## Which of the crystals that contain copper has the wanted elastic constant C11

We look for a crystal among 10 crystals that contain copper with an elastic constant C11 of 229.62 GPa. A result within 5.00 GPa counts. Each candidate is calculated on its own with PBEsol in the unnamed code. Below is the volume per atom of each candidate. These numbers are from earlier calculations.

| candidate | structure | volume per atom (Å³) |
|---|---|---|
| CaCu2S2 | I4/mmm | 16.1 |
| AlCu6Rh | P-6m2 | 12.0 |
| Cu3PS4 | I-42m | 16.8 |
| Ti3Cu | Pm-3n | 14.9 |
| Al2CuRh | Heusler | 13.1 |
| CdCu3SiSnO8 | R3m | 11.2 |
| GaCu2BSe4 | I-4 | 18.9 |
| Al2CuO4 | spinel | 9.4 |
| CuAuSn2 | P-3m1 | 20.3 |
| TiAlCuRh | F-43m | 13.6 |

I used a trend from earlier results for crystals that contain copper. In these, a larger volume per atom mostly comes with a lower elastic constant C11.

The search begins with Al2CuRh. Its elastic constant C11 is 197.51 GPa.

This is too low. So we pick a crystal with a smaller volume per atom: CdCu3SiSnO8, with 11.2 Å³. It gives 193.04 GPa.

For CdCu3SiSnO8, the result went the wrong way. The rule of thumb does not hold here. The volume per atom alone does not decide the result. The search goes on. Since the result is too low, we look for a smaller volume per atom. Al2CuO4 has 9.4 Å³. Its result is 232.19 GPa.

It meets the target within the tolerance. The search needed three runs to find this crystal.